Task: among 10 cadmium-doped crystals, find one whose maximum gap near the Fermi level is 2.357 eV, within 0.100 eV. The maximum gap near the Fermi level comes from r2SCAN calculations in the unnamed plane-wave code, done one at a time. The table below gives the distance to the site's neighbours of every candidate, taken from earlier calculations.

| candidate | crystal structure | defect | mean distance to neighbours (Å) |
|---|---|---|---|
| Cu2ZnSnSe4 | I-4 | Cd-doped, cell of 32 atoms | 2.620 |
| YAl4N5 | C2/m | Cd-doped, cell of 60 atoms | 2.288 |
| AlCuSe2 | I-42d | Cd-doped, cell of 40 atoms | 2.660 |
| Al3Ga4As7 | R3m | Cd-doped, cell of 42 atoms | 2.598 |
| Zn3Hg2Se5 | R3m | Cd-doped, cell of 30 atoms | 2.651 |
| AlAgHg2S4 | I-42m | Cd-doped, cell of 40 atoms | 2.575 |
| YGaO3 | P6_3cm | Cd-doped, cell of 30 atoms | 2.183 |
| KZnF3 | cubic perovskite | Cd-doped, cell of 40 atoms | 2.169 |
| Cu2AgPS4 | I-42m | Cd-doped, cell of 32 atoms | 2.527 |
| GaIn3SbP3 | R3m | Cd-doped, cell of 32 atoms | 2.626 |

The search relies on a trend seen in earlier results for cadmium-doped crystals. Those with a larger distance to the site's neighbours mostly have a smaller maximum gap near the Fermi level.

For a start, Cd-doped Al3Ga4As7 is taken. Its maximum gap near the Fermi level is 0.986 eV.

That is too low, so the next candidate has a smaller distance to the site's neighbours: Cd-doped YAl4N5, with 2.288 Å. It gives 2.353 eV.

This crystal is the one that was looked for, and the search ends after two runs.